## Identifying, among crystals that contain copper, a crystal with a specified volume per atom

Which of 16 crystals that contain copper has a volume per atom of 16.3 Å³, to within 0.6 Å³? To answer this, the volume per atom is calculated with PBE in VASP for one candidate at a time.

Each candidate is listed below with its mean atomic mass, which does not need to be calculated.

```
candidate,structure,mean atomic mass (u)
CaCuS2,P4/mmm,41.94
BaCu2SnSe4,Ama2,87.38
Cu2AuPdSn4,Pmm2,113.17
Ni2Cu3,C2/m,61.60
CaCuSnO4,I4mm,40.90
Fe5CuSe6,R-3,68.05
TiCdCu2Te4,I-42m,99.72
AlCu2IN2,I-4m2,51.50
AlInCu2O4,Pnnm,41.61
CuMo3,Cu3Au type,87.85
AlCu,CsCl type,45.26
YCuAs2,P4/nmm,75.57
ZnCu3,P-6m2,64.00
TiCu4W3,I4mm,106.70
CuSn3,P4/mmm,104.92
MnInCu2,Heusler,74.21
```

Among crystals that contain copper, a higher mean atomic mass has in earlier results mostly gone together with a larger volume per atom. The search draws on this tendency.

1. The first candidate is TiCdCu2Te4, for which the volume per atom comes out as 29.7 Å³.
2. To lower the result, the search moves to a lower mean atomic mass, selecting AlInCu2O4 (41.61 u). The value obtained is 12.2 Å³.
3. Drawing a straight line through the two most recent results, the target corresponds to a mean atomic mass of approximately 55.22 u. The closest remaining candidate is AlCu2IN2, at 51.50 u, which gives 13.9 Å³.
4. On a linear estimate, the target should be met at a mean atomic mass near 65.46 u. ZnCu3, with a mean atomic mass of 64.00 u, is the nearest of the remaining crystals and gives 12.6 Å³.
5. Against the expected tendency, ZnCu3 lies further from the target than before. The mean atomic mass evidently does not determine the outcome on its own, and the search proceeds. To raise the result, the search moves to a higher mean atomic mass, selecting YCuAs2 (75.57 u). The value obtained is 19.0 Å³.
6. A straight line through the preceding two results meets the target at a mean atomic mass of approximately 70.69 u. The candidate closest to this is Fe5CuSe6, with 68.05 u, and it yields 16.0 Å³.

This crystal is therefore the one sought, and the search ends.